# Searching crystals of four elements for a chosen electronic permittivity

Using VASP 6.6.1 with PBEsol, the electronic permittivity is calculated for one candidate at a time, to find which of 13 crystals of four elements has a value of 4.9, within 0.1.

For each candidate, the minimum direct gap has been calculated before, and the values are given in the table below.

| candidate | structure | minimum direct gap (eV) |
|---|---|---|
| Cs2NaLaCl6 | Fm-3m | 4.994 |
| BaCdC2O6 | R-3m | 2.746 |
| ScNbPb2O6 | Amm2 | 2.661 |
| MgZnCd2S4 | Pm | 1.640 |
| ScGaAg2S4 | I-42m | 1.332 |
| Sr2NbBiO6 | I4/m | 2.114 |
| NaAgIBr | R3m | 1.903 |
| Ti2GePbO6 | P4mm | 2.458 |
| LiCNO | R3m | 4.808 |
| CuTeCN | P6_3mc | 1.393 |
| HfTiGe2O8 | C2/m | 1.436 |
| Ba2LaNbO6 | C2/m | 3.251 |
| YAl2GaN4 | Cm | 2.658 |

For crystals of four elements, previous calculations suggest that a larger minimum direct gap usually goes together with a smaller value of the electronic permittivity. The search made use of this trend.

1. For the first candidate, YAl2GaN4, the calculated electronic permittivity is 5.9.
2. The result lies above the target, so Ba2LaNbO6 is tried next, as its minimum direct gap is larger (3.251 eV). It gives 4.9.

This matches the target of 4.9 within the tolerance, so the search among the crystals ends here.